Dependence of the minimum optical phonon frequency of SiGe2 (C2/m) on pressure

We sought the pressure at which the minimum optical phonon frequency of SiGe2 (C2/m) reaches 86.18 cm⁻¹, within 0.50 cm⁻¹, using PET-OMat-S calculations in UPET 0.3.1. Calculations are available only at 0, 2, 4 and 8 GPa.

We started at 0 GPa and obtained 88.53 cm⁻¹.

Starting at the limit of the range, the first run gave too high a value. The remaining settings all lie on one side of it. Of these, 4 GPa comes next. Its run gives 82.72 cm⁻¹.

Drawing a straight line through the last two results gives about 1.6 GPa for the target. The closest setting available, 2 GPa, gave 86.29 cm⁻¹.

This lies within the tolerance of the target value. No further runs are needed.